Matching a set minimum direct gap within a group of crystals of four elements

The search looks among 11 crystals of four elements for one with a minimum direct gap of 3.03 eV, within 0.10 eV. Each candidate is calculated in turn with PBE+D3(BJ) in GPAW 26.7.0. The formation energy of every candidate is known from earlier calculations. It is listed in the following table.

| candidate | structure | formation energy (eV/atom) |
|---|---|---|
| CaMgPCl | R3m | -1.4699 |
| Ga6TeSe3S2 | P321 | -0.5705 |
| WMo3Se2S6 | P-6m2 | -0.8960 |
| GaIn3Se3S | Pm | -0.5243 |
| Bi4TeSe4O | Cm | -0.4311 |
| Si3Ge3As2P4 | Cm | -0.0544 |
| CaCdH4O4 | P2/m | -1.4995 |
| Mo4Te3Se2S3 | Pm | -0.6480 |
| SiPbCS | R3m | 0.3925 |
| ZrHfSi2O8 | Pmm2 | -2.6461 |
| Zn3Bi2S2Cl8 | C2/m | -0.9833 |

For crystals of four elements, earlier results link a higher formation energy with a smaller minimum direct gap in most cases. The choice of the next candidate followed this rule.

Ga6TeSe3S2 is calculated first. Its minimum direct gap comes out as 1.02 eV. This falls short of the target. ZrHfSi2O8 is chosen next, since its formation energy of -2.6461 eV/atom is lower. The result is 3.06 eV. This crystal is therefore the one sought.